Out of 11 lanthanum vacancies, one is sought whose defect formation energy equals 4.302 eV within 0.400 eV. The defect formation energy is computed candidate by candidate with PBEsol in the unnamed plane-wave code. The starting point is the outward shift of the neighbours of each candidate, taken from earlier calculations. The table lists them.

```
candidate  crystal structure                                                                defect  mean outward shift of neighbours (Å)
CsLaS2                  R-3m  La vacancy, +2% biaxial strain in the (0001) plane, cell of 27 atoms                                   0.4
LaOF                    R-3m                                          La vacancy, cell of 23 atoms                                   0.2
LaGa3Cu                 I4mm                                          La vacancy, cell of 24 atoms                                   0.0
LaH2F                 P6/mmm                                          La vacancy, cell of 31 atoms                                   0.1
LaCl3                 P6_3/m                                          La vacancy, cell of 23 atoms                                   0.1
NaLaZr2O6               Imm2                                          La vacancy, cell of 39 atoms                                   0.5
La3YO6                  P3m1                            La vacancy (site 1 of 3), cell of 39 atoms                                   0.4
LaFeSi                P4/nmm                                          La vacancy, cell of 23 atoms                                   0.0
La5Sn3              P6_3/mcm                           La vacancy (15-fold site), cell of 31 atoms                                   0.0
La2O3                   Ia-3                            La vacancy (site 2 of 2), cell of 39 atoms                                   0.5
LaIn2N3                P-3m1                                          La vacancy, cell of 23 atoms                                   0.1
```

Earlier results for lanthanum vacancies show that a larger outward shift of the neighbours mostly goes with a higher defect formation energy. This trend guides the choice of candidates.

The first candidate is the La vacancy in La3YO6. Its defect formation energy comes out as 12.381 eV.

The value exceeds the target, so the search moves to a smaller outward shift of the neighbours. The next candidate, the La vacancy in LaGa3Cu, has 0.0 Å. It yields 4.282 eV.

This crystal is therefore the one sought, and the search ends.